## Looking among crystals that contain tantalum for a given density of states near the Fermi level

I go through 12 crystals that contain tantalum one by one, calculating the density of states near the Fermi level with LDA in SIESTA 5.4.2, until one is within 0.030 states/eV per atom of 0.408 states/eV per atom. Before these calculations I had relaxed all crystal structures with r2SCAN.

Known mean atomic mass of each candidate:

| candidate | mean atomic mass (u) |
|---|---|
| Ti2TaNbN4 (R3m) | 53.2 |
| TaCuRu2 (Heusler) | 111.7 |
| Ta2NbMo3 (P4/mmm) | 123.8 |
| Ta2NbWSi4 (Pmm2) | 93.9 |
| TaWMoC2 (R3m) | 97.0 |
| TaMo2CN2 (P3m1) | 68.8 |
| Zr2TaC2N (I4/mmm) | 66.9 |
| TiTa2N3 (Amm2) | 75.3 |
| TaW2CN2 (P3m1) | 98.1 |
| Ta3VC2 (P3m1) | 103.0 |
| TiTa2Mo3 (P4/mmm) | 116.3 |
| TaNbCN (P3m1) | 75.0 |

My choice follows earlier results for crystals that contain tantalum, in which a higher mean atomic mass mostly came with a higher density of states near the Fermi level.

I start with TiTa2Mo3: 1.109 states/eV per atom.

The result is too high. Next is TaMo2CN2, with a mean atomic mass of 68.8 u, which is lower. It gives 0.343 states/eV per atom.

The linear estimate from the last two results is a mean atomic mass of roughly 72.8 u. The closest remaining candidate is TaNbCN, at 75.0 u. Result: 0.400 states/eV per atom.

This is the crystal I was looking for, and the search ends after three runs.